At which biaxial strain in the (0001) plane does the maximum zone-centre phonon frequency without LO shift of ZrSe2 (CdI2 type) reach 244.3 cm⁻¹, within 0.9 cm⁻¹? Calculations with PBE+D3(BJ) in GPAW answer this. We can compute results at -1.5, -0.75, 0, +0.75 and +1.5 %, and at no other setting.

A first run at 0 % gives 248.8 cm⁻¹. This lies above the target. To learn which way to go, a second run follows at +1.5 %. It yields 239.9 cm⁻¹. Drawing a straight line through the last two results gives about +0.76 %. The run at +0.75 %, the nearest setting, yields 244.3 cm⁻¹. This is within the tolerance, and the search ends.

The table shows the full set of runs in their original order.

```
strain (%),"max. phonon at Γ, no LO shift (cm⁻¹)"
0,248.8
1.5,239.9
0.75,244.3
```